The target is a minimum direct gap of 5.197 eV for SiO2 (rutile), to within 0.020 eV. Runs with PBEsol in VASP at different values of the strain along [001] under uniaxial stress are used to locate it. The available settings for this search are 0, +1, +2 and +3 %, so the answer has to be taken from these alone.

We begin at 0 %, which yields 5.318 eV. The starting setting was at one end of the range, and the value it produced is too high. This leaves only settings on one side to try. We therefore continue with +2 %, which yields 5.060 eV.

Based on a linear estimate through the last two runs, the target should lie at about +0.9 %. At +1 %, the nearest available setting, the result is 5.189 eV. This is within the tolerance, and the search ends with three runs in total.

All runs discussed so far are summarized in the following table, listed in the sequence in which they were carried out.

```
strain (%)  minimum direct gap (eV)
0                             5.318
2                             5.060
1                             5.189
```